## Search across crystals that contain sodium for a given mean nearest-neighbour distance

Among 11 crystals that contain sodium, we look for one whose mean nearest-neighbour distance lies within 0.030 Å of 2.872 Å. The calculations use the unnamed code at the LDA level, one candidate at a time. Each candidate's mean atomic mass has already been determined and is shown in the following table.

| candidate | structure | mean atomic mass (u) |
|---|---|---|
| Na3InO2 | Pmmm | 36.0 |
| NaIO4 | I4_1/a | 35.6 |
| NaTaO3 | cubic perovskite | 50.4 |
| NaLiTa2O6 | R3 | 48.8 |
| NaNbO3 | cubic perovskite | 32.8 |
| Na3ClO | Pm-3m | 24.1 |
| NaLiNb2O6 | R3 | 31.2 |
| NaTaNbCuO6 | R3 | 45.6 |
| Na3InSe2 | Pmmm | 57.0 |
| Na2Ga3 | I4/mmm | 51.0 |
| Na2Au | I4/mcm | 81.0 |

The search draws on a trend seen in earlier results for crystals that contain sodium, where a higher mean atomic mass mostly comes with a larger mean nearest-neighbour distance.

1. We begin with Na2Ga3, which gives 2.690 Å.
2. The result lies below the target. We therefore move to a higher mean atomic mass and try Na3InSe2 (57.0 u), which gives 2.726 Å.
3. The last result is short of the target, so the search moves to Na2Au, which has a higher mean atomic mass (81.0 u). It returns 2.893 Å.

The value is close enough to 2.872 Å, so this is the crystal required.